With r2SCAN in VASP 6.6.1, 14 crystals of space group I-43d are calculated one at a time until a formation energy within 0.040 eV/atom of −1.283 eV/atom is found.

The mean nearest-neighbour distance of each candidate is known from earlier calculations and is listed below.

```
candidate  mean nearest-neighbour distance (Å)
Ba4As3                                  3.3161
La3Pt3As4                               2.7712
Sn3N4                                   2.0570
La3Pt3Bi4                               2.9423
Lu2C3                                   1.7775
Y2C3                                    1.8027
La3Pd3As4                               2.7595
Hf3As4                                  2.7467
La3Pt3Sb4                               2.8796
Zr3As4                                  2.7884
Ba4Sb3                                  3.5238
Zr3P4                                   2.7001
La3Au3As4                               2.8234
Ge3N4                                   1.8480
```

Earlier results for crystals of space group I-43d show that those with a larger mean nearest-neighbour distance mostly have a lower formation energy. This guides the choice of candidates.

1. First to be calculated is Y2C3, with −0.481 eV/atom.
2. Above target. Next: Hf3As4, larger mean nearest-neighbour distance (2.7467 Å). Result: −0.911 eV/atom.
3. This is too high, so a crystal with a larger mean nearest-neighbour distance is taken next: Ba4As3, with 3.3161 Å. It gives −1.312 eV/atom.

The result matches the target of −1.283 eV/atom, so this crystal is the one looked for, found after three runs.